**Screening of crystals that contain antimony for a chosen value of the mean nearest-neighbour distance**

Among 15 crystals that contain antimony, I look for a mean nearest-neighbour distance of 3.0571 Å within 0.0300 Å. Each candidate is calculated in turn with PET-OMAD-S in UPET 0.3.1.

Each candidate's mean atomic mass is known in advance, as listed in the following table.

```
candidate          structure  mean atomic mass (u)
Hg2BiSbAs2                Pm                146.96
Ga4In3Sb2As5             R3m                 88.68
LaPd2Sb2              P4/nmm                119.05
La4SbP3                Pm-3m                 96.29
Ga2CdSnSb4                Cm                107.20
Al2Ga2SbAs3             Fmm2                 67.49
InGe2Sb3Te4Se4            Cm                103.69
AlSb                      Cm                 74.37
BaMg2Sb2               P-3m1                 85.89
Ga4SbAs2P3                Cm                 64.34
In2B2SbAs2P               C2                 69.23
Al2InSbAs2              P3m1                 73.40
Al3Sb2P                 P3m1                 59.24
SnSb                    Pmma                120.23
NaSrSb          half-Heusler                 77.46
```

Among crystals that contain antimony, a higher mean atomic mass has mostly gone with a larger mean nearest-neighbour distance in earlier results, and I rely on this to choose among the candidates.

The first candidate is AlSb, for which I obtain 2.7514 Å. The result falls short of the target. I therefore choose InGe2Sb3Te4Se4, whose mean atomic mass is higher at 103.69 u, and obtain 2.7356 Å. With InGe2Sb3Te4Se4, the value moved away from the target. Evidently the mean atomic mass is not the only factor at play. Since the value is too low, the next candidate should have a higher mean atomic mass. I take SnSb (120.23 u), which yields 3.0417 Å. I find the target of 3.0571 Å met by SnSb, with 3.0417 Å, after three runs.